Using CP2K with PBE, runs at several settings were made to find the share of S replaced by Se at which the lattice parameter b of PtSnS4 (single layer) is 6.60 Å, within 0.02 Å. Only the settings 0, 25, 50, 75 and 100 % were available for the runs.

A first run was made at 0 % and gave 6.31 Å. A value below the target was obtained in the first run, which used a setting at one end of the range. The search is therefore continued on the one remaining side, with 50 %. The result is 6.44 Å. The previous step went the right way without getting far enough, and so the next run at 75 %, further on, gives 6.52 Å. The last step went in the right direction but not far enough, so the next run was made further on at 100 %, which gives 6.61 Å. Since this result lies within the tolerance, the search was complete after four runs. From interpolation between the runs, the setting that gives exactly 6.60 Å is about 97.2 %.